## A screen of crystals that contain copper for a chosen mean nearest-neighbour distance

Which of 16 crystals that contain copper has a mean nearest-neighbour distance of 2.12 Å, within 0.04 Å? We calculate the mean nearest-neighbour distance one candidate at a time with SevenNet-l3i5 in SevenNet. Below, each candidate is listed with its mean atomic mass, which we already know.

```
candidate          mean atomic mass (u)
LaCu5 (P6/mmm)                    76.11
CuSiO3 (Pmn2_1)                   27.93
Cu4BiAs3S4 (Pm)                   68.01
Cu2H3BrO3 (R-3m)                  28.67
SrCu2As2 (P-3m1)                  72.91
Sr2CuAuO4 (C2/m)                  62.47
CuAsTe (Pnma)                     88.69
CuIr (P4/mmm)                    127.88
LaCu2 (P6/mmm)                    88.67
CaCuSeO (Pmmm)                    49.65
Co3Cu5 (P2/m)                     61.82
CdCu2GeTe4 (Ama2)                102.82
CuO (rock salt)                   39.77
NaCuSe (P4/nmm)                   55.17
ScIn2Cu3O6 (C2/m)                 46.77
Al2Cu (I4/mcm)                    39.17
```

Among crystals that contain copper, a higher mean atomic mass has mostly gone with a larger mean nearest-neighbour distance in earlier results, which helps us decide what to try. The search begins with CuIr, which gives 2.67 Å. That is too high, so the next candidate should have a lower mean atomic mass: CuAsTe, with 88.69 u. It gives 2.46 Å. Since the result is above the target, we pick a crystal with a lower mean atomic mass, namely Sr2CuAuO4 (62.47 u). It gives 2.11 Å. That matches the target of 2.12 Å, so this is the crystal we were looking for, found after three runs.